### Finding the biaxial strain in the (100) plane that gives BAsC2 (Pmm2) a target volume per atom

For BAsC2 (Pmm2), the volume per atom should come to 9.490 Å³, within 0.020 Å³. Calculations with PBEsol in VASP 6.6.1 determine the biaxial strain in the (100) plane needed. Calculations are available only at the following settings: -1, 0, +1 and +2 %.

We start at 0 % and obtain 9.173 Å³. So far the result is too low. It is known that stretching a crystal usually gives it more volume. The search therefore continues with +1 % and obtains 9.331 Å³. A straight line through the last two runs reaches the target at about +2.0 %. The nearest available setting is +2 %, which gives 9.494 Å³. Here the result meets the tolerance, and the search ends.